Aim: find the biaxial strain in the (10-10) plane at which Al2AsP (P3m1) has a mean nearest-neighbour distance of 2.415 Å, within 0.002 Å. The runs use SevenNet-0 in SevenNet 0.13.0. The set-up allows -1.5, 0, +1.5 and +3 % only, so any answer has to come from one of these.

First run at 0 %: 2.405 Å. Because stretching a crystal usually moves its atoms apart, and the current value is too low, +3 % is the setting to try next. It gives 2.423 Å. On a straight line through the last two results, the target would lie at about +1.7 %. The nearest setting to hand is +1.5 %. It gives 2.416 Å. That is within the tolerance of the target, so the search stops here after three runs.